The transverse speed of sound is calculated with LDA in GPAW for one candidate at a time, until one of 12 crystals of space group Fm-3m that contain oxygen gives 5.09 km/s within 0.07 km/s. Known values of the mean atomic mass for all candidates are as follows.

<table>
<tr><th>candidate</th><th>mean atomic mass (u)</th></tr>
<tr><td>Sr2TiSnO6</td><td>43.8</td></tr>
<tr><td>Ba2TaSbO6</td><td>67.3</td></tr>
<tr><td>NbAlPb2O6</td><td>63.0</td></tr>
<tr><td>Ca2NbAlO6</td><td>29.6</td></tr>
<tr><td>Cs2NbSbO6</td><td>57.6</td></tr>
<tr><td>Ba2NbAlO6</td><td>49.1</td></tr>
<tr><td>Ba2TaAsO6</td><td>62.7</td></tr>
<tr><td>Ba2TiSnO6</td><td>53.7</td></tr>
<tr><td>KScTi2O6</td><td>27.6</td></tr>
<tr><td>Ba2ZrSnO6</td><td>58.1</td></tr>
<tr><td>Ba2ZrTiO6</td><td>51.0</td></tr>
<tr><td>Sr2ZrSnO6</td><td>48.1</td></tr>
</table>

Among crystals of space group Fm-3m that contain oxygen, a higher mean atomic mass has mostly been found together with a lower transverse speed of sound in earlier calculations, and the search is guided accordingly. The first candidate is Ba2TaSbO6, with a transverse speed of sound of 2.89 km/s. The result is too low. KScTi2O6, whose mean atomic mass is lower at 27.6 u, follows and gives 5.12 km/s. The search among the crystals ends here, since this one fulfils the condition.